For Cu3Ir (Cmmm), a mean nearest-neighbour distance of 2.4406 Å is wanted, within 0.0030 Å. The pressure that gives it is found from PET-MAD-S 1.6 calculations in UPET 0.3.1. The runs are limited to 0, 4, 8 and 12 GPa.

The starting point is 0 GPa. There, 2.4824 Å is found. The present value is too high. The side to search is set by a known relation: pressure usually brings the atoms closer together. Accordingly 8 GPa is used. It yields 2.4399 Å. The target of 2.4406 Å is therefore reached within the tolerance. The search stops here.